Take 11 crystals of four elements. We're looking for a maximum zone-centre phonon frequency without LO shift of 795.27 cm⁻¹, to within 20.00 cm⁻¹. We compute one candidate at a time, with MACE-MPA-0+D3(BJ) in MACE.

Earlier calculations gave the volume per atom for every candidate. The table lists them.

```
candidate	volume per atom (Å³)
Ca2TaBiO6 (C2/m)	14.082
W2Mo2TeSe7 (Pm)	20.974
NaGeNO (Pca2_1)	12.989
In8SiGeO16 (P-1)	13.377
KLaTi2O6 (I-42m)	11.853
NbCu3Te2S2 (Cmm2)	22.482
Li2TaSbO6 (R-3)	10.644
KGaSnO4 (P6_3)	18.364
KYZr2O6 (Amm2)	14.424
Sr3HfTi2O9 (P4/mmm)	12.716
La2YAlO6 (P3m1)	13.658
```

Earlier results on crystals of four elements tell us something. Volumes per atom and maximum zone-centre phonon frequencies without LO shift mostly move in opposite directions there. A larger volume per atom points to a lower maximum zone-centre phonon frequency without LO shift. That guides the search. Start with La2YAlO6. It comes out at 641.73 cm⁻¹. That's below the target. We go for a smaller volume per atom: Li2TaSbO6, with 10.644 Å³. Result: 832.41 cm⁻¹. From the last two points, a straight line gives a volume per atom of roughly 11.231 Å³. KLaTi2O6 is closest among the rest, at 11.853 Å³. We get 809.86 cm⁻¹. That matches 795.27 cm⁻¹. This is the one. It took three runs.